Setting the density of Ga2Au (antifluorite) by varying the share of Ga replaced by Al

We seek the share of Ga replaced by Al at which Ga2Au (antifluorite) has a density of 7.681 g/cm³. A deviation of 0.100 g/cm³ is accepted. The density is calculated with PBEsol, using VASP. Only the settings 0, 37.5, 50, 75 and 100 % can be computed. Values between them are not available.

A first calculation at 37.5 % yields 9.208 g/cm³. The result lies too high. A single run cannot tell us the direction. A second run at 50 % gives 8.950 g/cm³. The last step went the right way, but not far enough. The next run is at 75 %, further on. It gives 8.328 g/cm³. The direction was correct, yet the target was not reached. We continue to 100 %. The result is 7.709 g/cm³. This lies within the tolerance of the target, so the search ends.